The task is to pick, from 14 point defects in crystals that contain arsenic, a crystal with a change in volume per atom of −1.05 % within 0.10 %. We calculate the change in volume per atom with SevenNet-0 in SevenNet, one candidate at a time. For each candidate the distance to the site's neighbours is already known from earlier calculations. These values are collected below.

| candidate | crystal structure | defect | mean distance to neighbours (Å) |
|---|---|---|---|
| GaIn2As2P | P3m1 | Hg-doped, cell of 24 atoms | 2.6361 |
| Al4GaInAs6 | C222 | Sb-doped, cell of 24 atoms | 2.6491 |
| Zr2Fe2AsI | R3m | Pb-doped, cell of 24 atoms | 2.8843 |
| Al4Ga2As5P | P3m1 | 12.5% Hg | 2.6024 |
| Sn4As3P | Pm-3m | Se-doped, cell of 32 atoms | 2.9319 |
| AlIn2SbAs2 | P3m1 | Ge-doped, cell of 24 atoms | 2.7182 |
| In3AsP2 | Imm2 | 20% Si | 2.5925 |
| Ga2InAs3 | Imm2 | Ge-doped, cell of 30 atoms | 2.5088 |
| Al4Ga3Sb3As4 | R3m | Sn-doped, cell of 42 atoms | 2.7759 |
| EuAgAs | P6_3/mmc | 25% Sn | 2.6723 |
| Ga3AlAs4 | P-4m2 | Hg-doped, +1% biaxial strain in the (001) plane, cell of 32 atoms | 2.6121 |
| AlGaAsN | P3m1 | 12.5% C | 1.9372 |
| MgCuAs | P4/nmm | Ni-doped, cell of 24 atoms | 2.7106 |
| GaIn2As3 | P3m1 | Ge-doped, cell of 36 atoms | 2.5894 |

The choice is guided by a trend seen in earlier results for point defects in crystals that contain arsenic: a larger distance to the site's neighbours mostly comes with a larger change in volume per atom.

1. The search opens with Pb-doped Zr2Fe2AsI, whose change in volume per atom is 2.61 %.
2. This is too high, so we turn to a crystal with a smaller distance to the site's neighbours: Ge-doped Ga2InAs3, with 2.5088 Å. It gives 0.13 %.
3. The result is too high. Following the rule of thumb, we pick AlGaAsN with 12.5% C, which has a smaller distance to the site's neighbours of 1.9372 Å, and obtain −0.98 %.

This crystal is the one we were looking for, found after three runs.